### Selecting from crystals of space group P31m by estimated Vickers hardness

The question is which of 11 crystals of space group P31m has an estimated Vickers hardness of 6.25 GPa, within 0.40 GPa. The estimated Vickers hardness is calculated for one candidate at a time with r2SCAN in the unnamed plane-wave code. The table below lists the formation energy for each candidate, taken from earlier calculations.

```
candidate      formation energy (eV/atom)
AlGa2In3P6                         -0.443
Al3Ga2InN6                         -1.012
In6AsN5                            -0.065
Al5GaN6                            -1.469
GaIn5As6                           -0.389
GaIn5P6                            -0.388
SiGe6Sn5                            0.053
Ga6PN5                             -0.514
Al3Ga2InP6                         -0.600
Al3In3SbAs3P2                      -0.446
GaIn5N6                            -0.176
```

Earlier results for crystals of space group P31m show that those with a higher formation energy mostly have a lower estimated Vickers hardness, and this guides the choice. The search opens with Al3Ga2InN6, which gives 16.31 GPa. The value lies above the target, so the search turns to a higher formation energy and takes In6AsN5, at -0.065 eV/atom. This gives 7.30 GPa. The last two results, joined by a straight line, point to a formation energy near 0.045 eV/atom. Next is SiGe6Sn5, whose formation energy of 0.053 eV/atom is closest, and it gives 5.86 GPa. Thus the crystal being looked for is found after three runs.